At which strain along [010] under uniaxial stress does the volume per atom of ZrCl4 (P2/c) come to 27.98 Å³? The tolerance is 0.03 Å³. Runs are done with MACE-MPA-0+D3(BJ) in MACE. The available settings are -4.5, -3, -1.5 and 0 %. No others can be run.

First setting 0 %. The value comes out as 28.43 Å³. Current value: too high. Since stretching a crystal usually gives it more volume, the search moves toward −1.5 %. The run at −1.5 % gives 28.19 Å³. A straight line through the last two runs reaches the target at about −2.8 %. The nearest available setting is −3 %. It gives 27.96 Å³. This is within the tolerance. The search ends here.